Tuning the lattice parameter a of MgO (rock salt) by share of O replaced by Se

For MgO (rock salt), the share of O replaced by Se is sought that gives a lattice parameter a of 4.45 Å to within 0.09 Å. Each setting is evaluated with PBEsol in VASP 6.6.1. Because the runs were restricted to 0, 25, 75 and 100 %, intermediate settings are not considered here.

For the first run, at 100 %, the value obtained is 5.45 Å. Because the opening run at the extreme end of the range already produced a value above the target, the search could move in one direction only. At 25 % the result was 4.65 Å.

A straight line through the last two runs reaches the target at about 6 %. The nearest available setting is 0 %, which gives 4.21 Å. The target 4.45 Å falls between the results for 0 % and 25 %, which are adjacent settings. Both miss the tolerance. Closest: 25 %, at 4.65 Å. A straight line between the two results crosses the target near 14 %.